Which share of Sr replaced by Ba gives SrZrO3 (Pnma) a lattice parameter a of 5.9264 Å, within 0.0050 Å? We answer this with PBE calculations in VASP. The answer has to come from a fixed set of settings, because runs are possible only at 0, 25, 50, 75 and 100 %.

We begin at 100 %, which gives 5.9757 Å.

Our first choice is the setting at one end of the range, and the result is too high. Only one side is left to search. We continue with 75 %, which gives 5.9525 Å.

A straight line through the last two runs reaches the target at about 47 %. The nearest available setting is 50 %, which gives 5.9285 Å.

This is within the tolerance, so the search stops here.